**Searching crystals that contain titanium for a chosen band gap**

The aim was to find, among 10 crystals that contain titanium, one whose band gap is 3.36 eV to within 0.10 eV, calculating candidates one after another with HSE06 in VASP 6.6.1. The geometries used here come from earlier relaxations with PBEsol.

Below, each candidate is shown with its known mean atomic mass.

| candidate | structure | mean atomic mass (u) |
|---|---|---|
| Ti3GeO8 | Immm | 28.7 |
| Zr2HfTiS8 | C222 | 55.4 |
| TiRuBi2O6 | R3 | 66.3 |
| MgTiO3 | R-3 | 24.0 |
| Ca2TiSnO6 | Fm-3m | 34.3 |
| ZrTiO4 | P2_12_12 | 33.8 |
| CaTiN2 | I-42d | 29.0 |
| TiO2 | Fd-3m | 26.6 |
| Rb4TiSe4 | P-43m | 78.4 |
| KLaTi2O6 | I-42m | 37.0 |

For crystals that contain titanium, earlier results show a smaller band gap mostly where the mean atomic mass is higher, so this trend guides the search.

1. The search began with ZrTiO4, with a result of 4.38 eV.
2. Since the result is too high, we chose KLaTi2O6, whose mean atomic mass is higher at 37.0 u, and obtained 3.40 eV.

That is close enough to the target, 3.36 eV, and the search ends with this crystal after two runs.